This section searches 8 crystals that contain phosphorus for a minimum direct gap of 1.03 eV, with a tolerance of 0.06 eV. Each candidate is calculated in turn with HSE06 using VASP. The structures were taken from an earlier relaxation with r2SCAN. The candidates and their known mean atomic mass are listed in the table below.

| candidate | structure | mean atomic mass (u) |
|---|---|---|
| Al2InBiP2 | Cm | 73.3 |
| Al3As2P | I-4m2 | 43.6 |
| ScPdP | half-Heusler | 60.8 |
| Al7GaP8 | Pm | 31.6 |
| K6SbPTe8 | Amm2 | 88.0 |
| Ga3B2P4N | R3m | 36.9 |
| Al5B2P7 | R3m | 26.7 |
| Al2In3As3P2 | R3m | 68.5 |

For crystals that contain phosphorus, earlier results indicate that the mean atomic mass and the minimum direct gap mostly move in opposite directions: a higher mean atomic mass tends to accompany a smaller value of minimum direct gap. The choice of candidates follows this.

The first candidate is Al2In3As3P2, with a minimum direct gap of 1.44 eV. Too high a value calls for a higher mean atomic mass, so K6SbPTe8 (88.0 u) follows. It gives 1.05 eV. With this result the search for a crystal matching 1.03 eV is complete.